**Searching among crystals that contain zinc for a given effective hole mass**

The search concerns 9 crystals that contain zinc. The aim is to find one with an effective hole mass of 0.35 mₑ ± 0.03 mₑ, calculating the candidates one at a time with PBE in SIESTA. Prior to the calculations, each structure was relaxed using LDA.

Values of the minimum direct gap from earlier calculations are given below for all candidates.

| candidate | minimum direct gap (eV) |
|---|---|
| Mg7ZnO8 (Cmmm) | 4.4 |
| Zn5CdHg2Te8 (Pm) | 0.8 |
| Zn5CdHg2Se8 (Pm) | 0.7 |
| ZnCd6S7 (I-4m2) | 1.5 |
| Zn5CdHg2S8 (Pm) | 1.4 |
| Zn2CdHg2Te5 (Cm) | 0.6 |
| ZnPbS2 (R3m) | 1.5 |
| Zn5Hg3S8 (Pm) | 1.1 |
| MgZnO2 (P3m1) | 1.8 |

Previous results for crystals that contain zinc relate the two properties. Those with a larger minimum direct gap mostly have a larger effective hole mass, and this directs the choice. The search starts with Zn5CdHg2Se8, which gives 0.20 mₑ. To raise the value, a candidate with a larger minimum direct gap is taken: Zn5Hg3S8, at 1.1 eV. The result is 0.35 mₑ. The search is complete. This crystal is the one that was looked for.